# Adjusting pressure to reach a specified volume per atom in Ta2C (CdI2 type)

For Ta2C (CdI2 type), the pressure is varied until the volume per atom comes to 13.654 Å³, within 0.020 Å³. The calculations use r2SCAN in the unnamed code. Only the settings 0, 3, 6 and 9 GPa are available for runs.

The search begins at 0 GPa, which gives 13.804 Å³.

Pressure lowers the volume per atom. With the value too high, 6 GPa is the next setting, and it yields 13.516 Å³.

From the last two runs, a linear estimate gives roughly 3.1 GPa. The closest setting that can be used is 3 GPa. It yields 13.656 Å³.

This matches the target within tolerance. Three runs in total.